Number of layers required for a target minimum direct gap in In2SeS (R3m)

We want to find the number of layers that brings the minimum direct gap of In2SeS (R3m) to 1.29 eV, within 0.05 eV. The minimum direct gap is calculated with r2SCAN+D3(BJ), using the unnamed code. Only the settings 1, 2, 3 and 4 layers can be used for the calculations.

At 3 layers, the first calculation gives 1.42 eV. Since the result is too high and the direction is not known from a single run, we try 2 layers. This gives 1.65 eV. The last step went the wrong way, so the next run is at 4 layers, on the other side. It gives 1.30 eV. That result is close enough to 1.29 eV, and the search stops.